Finding the biaxial strain in the (10-10) plane at which ScAl2InN4 (P3m1) reaches a wanted mean nearest-neighbour distance

We look for the biaxial strain in the (10-10) plane at which ScAl2InN4 (P3m1) has a mean nearest-neighbour distance of 1.972 Å (to within 0.001 Å), using r2SCAN in the unnamed plane-wave code. Runs can be performed at -1, 0, +1 and +2 %, but not at any intermediate setting.

A first run at 0 % gives 1.959 Å. The value we have is too low, and stretching a crystal usually moves its atoms apart. This places the next run at +1 %, which returns 1.965 Å.

Fitting a straight line to the last two runs gives about +2.2 %. Running at +2 %, the nearest setting, yields 1.972 Å. This matches the target of 1.972 Å within the tolerance, so the search ends.

Here is the full list of runs, in the same order as they were made.

| strain (%) | mean nearest-neighbour distance (Å) |
|---|---|
| 0 | 1.959 |
| 1 | 1.965 |
| 2 | 1.972 |